At what pressure does the density of Hf4CN2 (Cmme) come to 13.15 g/cm³ within 0.03 g/cm³? I determined this with PW91 calculations in SIESTA. The available runs cover 0, 2.5, 5 and 10 GPa and nothing in between.

The run at 0 GPa comes out at 13.00 g/cm³. At this point the value was too low, and it is known that pressure raises the density. Following that, I tried 5 GPa, which gave 13.29 g/cm³. The linear estimate from the last two points is 2.6 GPa. I take 2.5 GPa as the nearest available setting. It gives 13.15 g/cm³. That is within the tolerance, so I ended the search here after three runs.